Calculations with PBE, performed with VASP, are used to establish at which biaxial strain in the (0001) plane the density of ZrHfMo4N6 (R3) comes to 9.57 g/cm³ within 0.02 g/cm³. The settings open to calculation are restricted to -1.6, -0.8, 0, +0.8 and +1.6 %.

The first run, at +1.6 %, gives 9.27 g/cm³. The value obtained so far is too low. Since stretching a crystal usually lowers its density, the next run is made at 0 %, which gives 9.50 g/cm³.

If the last two runs are joined by a straight line, the target is reached at about -0.49 %. The nearest setting that can be used is -0.8 %, where the value is 9.61 g/cm³. The search ends without a setting that satisfies the tolerance. The target of 9.57 g/cm³ is enclosed by the results for -0.8 % and 0 %, two neighbouring settings, and the smaller deviation is found at -0.8 %, where the value is 9.61 g/cm³. Linear interpolation places the target at about -0.51 %.